Calculations with PET-OMAD-S in UPET were run on one candidate at a time to find which of 10 crystals of space group Pm had a Young's modulus of 387 GPa, within 10 GPa. For each candidate, mean nearest-neighbour distance was available from earlier calculations and is shown here.

```
candidate,mean nearest-neighbour distance (Å)
Pt8Si5Ge3,2.44
Ti3TaSi4,2.47
ScAl6GaN8,1.90
Mg2Zn2TeSe3,2.50
AlGaIn5BP8,2.33
Ta2WCN2,2.08
Hf4Ti2C3N3,2.20
ZrSi2GeO8,1.84
Ga2In4AsP5,2.45
AlIn5Sb4N2,2.38
```

In earlier results for crystals of space group Pm, a lower Young's modulus was mostly found where the mean nearest-neighbour distance was larger. This trend guided the search.

The search began with Hf4Ti2C3N3, whose Young's modulus came out as 413 GPa. The value was too high. The search moved to a larger mean nearest-neighbour distance with AlIn5Sb4N2 (2.38 Å), which gave 55 GPa. Being too low, the value called for a crystal with a smaller mean nearest-neighbour distance. AlGaIn5BP8, at 2.33 Å, was chosen and gave 91 GPa. Outcome of the search: no match. Following the results and the rule used to choose candidates, the mean nearest-neighbour distance of the wanted crystal was expected to lie between 2.20 Å and 2.33 Å. No untried candidate was in that window. The closest value, 413 GPa, came from Hf4Ti2C3N3.